Among 14 crystals that contain calcium, one is sought whose band gap equals 2.95 eV to within 0.20 eV. Calculations with r2SCAN in VASP 6.6.1 are made for a single candidate at a time. Prior to these calculations, all structures had been relaxed using PBEsol.

The mean atomic mass is already known for every candidate and is listed below.

```
candidate,structure,mean atomic mass (u)
SrCaPb2O6,P4/mmm,64
Ca3P2O8,R-3m,24
SrCa3Hf2Sn2O12,P-4,50
SrCaH4C2Cl2O6,Cm,20
BaCaGe2O6,P4/mmm,42
CaCu2P2,I4/mmm,46
CaMgC2O6,R-3,18
BaCaTi2O6,Pm,37
KCaZrNbO6,F-43m,36
BaCaHf2O6,Imm2,63
CaBi2,Cmcm,153
BaCaZr2O6,Amm2,46
Ca2TiPbO6,P4/mmm,43
BaCaY2Mg8,P3m1,46
```

In earlier work on crystals that contain calcium, those with a higher mean atomic mass were mostly found to have a smaller band gap. Candidates are picked with this in mind.

Starting with BaCaGe2O6 gives a band gap of 0.64 eV. With the value below the target, a candidate with a lower mean atomic mass is needed, and CaMgC2O6 (18 u) gives 5.78 eV. Linear estimate from the last two results: mean atomic mass about 31 u. Closest remaining candidate: KCaZrNbO6, at 36 u. Result: 2.85 eV. That matches the target of 2.95 eV to within tolerance, so this crystal is the one sought, found after three runs.